# Searching among crystals of space group P3m1 that contain nitrogen for a prescribed lattice parameter a

The question here is which of 13 crystals of space group P3m1 that contain nitrogen has a lattice parameter a of 4.09 Å, within 0.03 Å. The lattice parameter a is calculated with r2SCAN+rVV10 in VASP 6.6.1, for one candidate at a time. What is known in advance is the mean atomic mass of each candidate, set out below.

| candidate | mean atomic mass (u) |
|---|---|
| Ga2In2SbN3 | 66.6 |
| Ga3B3P2N4 | 30.0 |
| Al2In4Sb3N3 | 76.7 |
| AlB5P2N4 | 16.6 |
| Al3B3P2N4 | 19.3 |
| GaInAsN | 68.4 |
| AlGa2SbN2 | 52.7 |
| Ga3SbN2 | 59.8 |
| InSbAsN | 81.4 |
| Ta2V3CN4 | 58.3 |
| In2Sb3As4N3 | 78.1 |
| In3B3P2N4 | 41.2 |
| ScAlInN3 | 38.1 |

Previous calculations on crystals of space group P3m1 that contain nitrogen indicate that the lattice parameter a is mostly larger where the mean atomic mass is higher. This relation, limited to crystals of space group P3m1 that contain nitrogen, is used to choose the next candidate.

A first calculation, for Ta2V3CN4, gives 2.85 Å. The value is below the target, and the next candidate is therefore InSbAsN, whose mean atomic mass of 81.4 u is higher. Its result is 4.11 Å. That agrees with 4.09 Å within the tolerance, so this crystal is the one we were looking for.